Calculations with PBE in VASP locate the thickness of a film with (10-10) faces that brings the density of states near the Fermi level of Ti2O (CdI2 type) to 1.228 states/eV per atom, within 0.030 states/eV per atom. Results are available solely for 5.2, 7.7, 10.3 and 12.9 Å.

At 5.2 Å the result is 1.706 states/eV per atom.

The next run uses 7.7 Å and gives 1.473 states/eV per atom. It lies on the only remaining side, because the first run, at an extreme setting, was too high.

Continuing in the same direction to 12.9 Å gives 1.049 states/eV per atom.

The target lies between the results at 7.7 Å and 12.9 Å, so 10.3 Å is tried next, giving 1.248 states/eV per atom.

This meets the target within the tolerance and concludes the search.

A complete list of the runs, in the order made, follows.

| thickness (Å) | DOS within 0.2 eV of the Fermi level (states/eV per atom) |
|---|---|
| 5.2 | 1.706 |
| 7.7 | 1.473 |
| 12.9 | 1.049 |
| 10.3 | 1.248 |